Among 10 crystals of space group P-6m2, a crystal with a maximum zone-centre phonon frequency without LO shift of 96 cm⁻¹, within 10 cm⁻¹, was sought. The maximum zone-centre phonon frequency without LO shift was calculated for one candidate at a time with PBE in GPAW.

The candidates and their mean nearest-neighbour distances, as obtained in earlier calculations, are as follows.

| candidate | mean nearest-neighbour distance (Å) |
|---|---|
| Na3BrCl2 | 2.8920 |
| Cs3HBr2 | 3.5396 |
| SrCaO2 | 2.4910 |
| Co3Pd | 2.5011 |
| Cs3IBr2 | 3.7499 |
| Y2Se2S | 2.7712 |
| ZrHfN2 | 2.2821 |
| Li3BrCl2 | 2.6279 |
| NaCuHg | 2.8530 |
| K3BrCl2 | 3.2202 |

Earlier results for crystals of space group P-6m2 show that those with a larger mean nearest-neighbour distance mostly have a lower maximum zone-centre phonon frequency without LO shift. This trend guided the choice of candidates.

For Li3BrCl2, the first candidate, the calculated maximum zone-centre phonon frequency without LO shift is 401 cm⁻¹. To lower the result, a candidate with a larger mean nearest-neighbour distance was selected: Cs3HBr2, with 3.5396 Å. It gives 489 cm⁻¹. Contrary to the expected trend, the result for Cs3HBr2 is further from the target. The mean nearest-neighbour distance is therefore not all that counts. Further candidates were calculated. Since the value exceeds the target, Cs3IBr2 was taken next because of its larger mean nearest-neighbour distance of 3.7499 Å. The result is 90 cm⁻¹. With this result within the tolerance, the search is complete. It required three runs.